Target: a band gap of 4.5 eV (within 0.1 eV) for ZrO2 (P4_2/nmc). The share of Zr replaced by Sn is varied and each setting is calculated with MS2 in GPAW. Before these calculations, all structures had been relaxed with HSE06. Calculations are available only at 0, 25, 50, 75 and 100 %.

A first calculation at 100 % yields 1.5 eV. Because the first run, at the end of the range, gave too low a value, all remaining candidates lie on one side. The next is 50 %, with a result of 3.7 eV. A linear estimate through the last two points gives about 32 %, so the next run is at 25 %. It yields 4.3 eV. The last step went the right way but not far enough, so 0 % is next. It gives 4.5 eV. The result meets the target of 4.5 eV within the tolerance. The search is complete.